The question taken up next concerns AlGaInP3 (P3m1): which biaxial strain in the (0001) plane gives it an in-plane stress of 1.7 GPa, to within 0.3 GPa? It is settled by calculations with PET-OMAD-S+D3(BJ) in UPET. Calculations are available at -2, -1, +1 and +2 % and at no other settings.

The first run, at -1 %, gives -1.6 GPa. With the current result too low, the next step follows from the fact that more stretching needs more tensile stress. That step is +2 %, and its value is 3.1 GPa. Drawing a straight line through the two latest points, one expects the target at roughly +1.1 %. At +1 %, the nearest setting available, the calculation gives 1.6 GPa. Here the result agrees with the target of 1.7 GPa to within the tolerance, and the search closes after three runs.

Gathered here, in the order of their execution, are all the runs described in this section.

| strain (%) | in-plane stress (GPa) |
|---|---|
| -1 | -1.6 |
| 2 | 3.1 |
| 1 | 1.6 |